**Finding the share of As replaced by P that gives AlAs (zinc blende) a chosen volume per atom**

The target is a volume per atom of 20.9 Å³ for AlAs (zinc blende), within 0.1 Å³. The setting to vary is the share of As replaced by P. Each run uses PBE in Quantum ESPRESSO. Only the following settings can be computed: 0, 25, 50, 75 and 100 %.

First run: at 25 %, the value is 22.8 Å³. Too high. A single run cannot show the direction. The next run is at 0 %. It yields 23.6 Å³. A straight line through the last two runs reaches the target at about 84 %. The nearest available setting is 75 %. It gives 21.5 Å³. The linear estimate from the last two runs is about 96 %. We run the nearest setting, 100 %. The result is 20.9 Å³. That lies within the tolerance. The search took four runs.